The question addressed is at which pressure the mean nearest-neighbour distance of Te (Pm-3m) comes to 3.1370 Å, within 0.0030 Å. It is answered with PBEsol calculations in VASP. Runs are possible only at the following settings: 0, 1, 2 and 4 GPa.

The search is started at 0 GPa, where 3.1530 Å is obtained.

Because pressure usually brings the atoms closer together, and the value so far is too high, the search was moved to 1 GPa. A value of 3.1360 Å was found.

With this, 3.1370 Å is reached within the tolerance, and no further setting is tried.

An interpolation between the runs gives about 0.94 GPa for exactly 3.1370 Å.